Volume per atom of AlGaCu2O4 (P-3m1) as a function of biaxial strain in the (0001) plane

We determine, with MACE-MPA-0+D3(BJ) calculations in MACE, the biaxial strain in the (0001) plane that brings the volume per atom of AlGaCu2O4 (P-3m1) to 10.31 Å³ within 0.03 Å³. The available settings are limited to -3, -2, -1 and 0 %.

We start at −3 %, which gives 10.08 Å³. It is known that stretching a crystal usually gives it more volume. With the value so far too low, the search moves to −1 %, which yields 10.42 Å³. A straight line through the two latest runs meets the target at roughly −1.6 %. The next run is therefore at −2 %, the nearest available setting, giving 10.25 Å³. No setting meets the target. The target lies between the results for the neighbouring settings −2 % and −1 %, but neither is within the tolerance. The closest is −2 %, with 10.25 Å³. Linear interpolation between the two results reaches 10.31 Å³ at about −1.6 %.